Which of 11 crystals of space group P4/mmm that contain ruthenium has a formation energy of −0.6211 eV/atom, within 0.1000 eV/atom? Calculations with MACE-MPA-0 in MACE 0.3.16, one candidate at a time, can find out. Each candidate's mean nearest-neighbour distance has been calculated before, and the values are listed below.

| candidate | mean nearest-neighbour distance (Å) |
|---|---|
| CoRuMo2 | 2.66 |
| Sr2TiRuO6 | 2.13 |
| Al4CoPtRu2 | 2.56 |
| La2TiRuO6 | 2.12 |
| Ba2HfRuO6 | 2.22 |
| Hf2VRu | 2.83 |
| CoNi2PtRu4 | 2.60 |
| KRu2BiO6 | 2.14 |
| La2GaRuO6 | 2.11 |
| Ta3Ru5W2 | 2.74 |
| Co2PdRuSi8 | 2.34 |

For crystals of space group P4/mmm that contain ruthenium, earlier calculations suggest that the formation energy is mostly higher when the mean nearest-neighbour distance is larger. The choice of candidates follows that trend.

The search starts with Sr2TiRuO6, which gives −2.6021 eV/atom.

To bring the value up, a crystal with a larger mean nearest-neighbour distance is chosen: Al4CoPtRu2, at 2.56 Å. It gives −0.7657 eV/atom.

The last two points suggest, along a straight line, a mean nearest-neighbour distance near 2.59 Å. Among those left, CoNi2PtRu4 is closest at 2.60 Å, and its result is 0.1515 eV/atom.

In the end, no crystal turned up. Between 2.56 Å and 2.60 Å is where the mean nearest-neighbour distance of the sought crystal ought to fall, according to both the rule behind the search and the values obtained so far, but every candidate not yet tried lies outside that band. The best near miss was Al4CoPtRu2, at −0.7657 eV/atom.